This search runs through 13 crystals of three elements one at a time, calculating the transverse speed of sound with PET-OMAD-S in UPET, until one gives 3.006 km/s within 0.060 km/s.

Each candidate has a volume per atom from earlier calculations. These are listed below.

| candidate | structure | volume per atom (Å³) |
|---|---|---|
| Y3PbC | Pm-3m | 22.91 |
| Ca4Sb2O | I4/mmm | 24.77 |
| BaSrAl8 | Cmmm | 22.35 |
| KNa7Se4 | P-43m | 27.42 |
| Cu2AgRu | P3m1 | 13.34 |
| TaNbC2 | P4/mmm | 10.98 |
| CuInS2 | I-42d | 20.77 |
| Al2InSb3 | Imm2 | 30.78 |
| TlBiSe2 | R-3m | 28.62 |
| HfWC | P3m1 | 13.75 |
| Cd5Se4S | R3m | 27.43 |
| Cd3HgTe4 | P-4m2 | 34.36 |
| Sr3CaF8 | Pm-3m | 15.23 |

The search is guided by earlier results for crystals of three elements, in which a larger volume per atom mostly came with a lower transverse speed of sound.

First, KNa7Se4 is calculated. Result: 2.091 km/s.

Too low. A crystal with a smaller volume per atom is chosen, Sr3CaF8 (15.23 Å³), and gives 2.992 km/s.

This matches 3.006 km/s within the tolerance. The search ends here.